## A crystal with a chosen formation energy from among crystals of space group Cmcm

Among 15 crystals of space group Cmcm, we look for a formation energy of -2.058 eV/atom, allowing 0.100 eV/atom. Candidates are calculated one after another with PBEsol in VASP.

We start from the mean nearest-neighbour distance of the candidates, as found in earlier calculations.

| candidate | mean nearest-neighbour distance (Å) |
|---|---|
| NbC | 2.172 |
| NaBF4 | 1.559 |
| NiHO2 | 1.552 |
| ZrCu | 2.617 |
| Ta3Ru | 2.763 |
| Ta3N5 | 1.996 |
| ScCN2F | 1.562 |
| BaSO4 | 1.686 |
| SrHfO3 | 2.172 |
| MgSO4 | 1.567 |
| Ga2O3 | 1.961 |
| LaGe | 3.096 |
| ZrAl2O5 | 1.887 |
| NaHO | 1.419 |
| NaCu2Br3 | 2.579 |

Since earlier results for crystals of space group Cmcm mostly pair a larger mean nearest-neighbour distance with a higher formation energy, we choose candidates accordingly.

The first candidate is NaCu2Br3, with a formation energy of -0.743 eV/atom. To bring the value down, the search moves to a smaller mean nearest-neighbour distance and takes Ta3N5 (1.996 Å), which gives -1.174 eV/atom. The value is above the target. The next candidate should have a smaller mean nearest-neighbour distance. MgSO4 has 1.567 Å, and it gives -2.080 eV/atom. That matches the target of -2.058 eV/atom, so this is the crystal sought.